At which strain along [111] under uniaxial stress does the density of BAs (zinc blende) reach 5.099 g/cm³? We allow a tolerance of 0.010 g/cm³ and find the answer with PBEsol calculations in Quantum ESPRESSO 7.5. The settings available to us are limited to 0, +1.5, +3 and +4.5 %, so the search has to stay within these values.

As a starting point we choose 0 %, and the calculation gives 5.252 g/cm³. The value so far is too high. We know that stretching a crystal usually lowers its density, so the next setting should lie on the side this points to. We try +1.5 %, which gives 5.189 g/cm³. If we draw a straight line through the last two results, it meets the target at roughly +3.6 %. We take the closest available setting, +3 %, and get 5.127 g/cm³. We moved in the right direction, but not far enough. So we go on to +4.5 % and get 5.065 g/cm³. The search ends without a matching setting. The target of 5.099 g/cm³ lies between the results for +3 % and +4.5 %, which are neighbouring settings, but neither result is within the tolerance. The closer of the two is +3 %, with 5.127 g/cm³. A straight line between the two results would reach the target at about +3.7 %.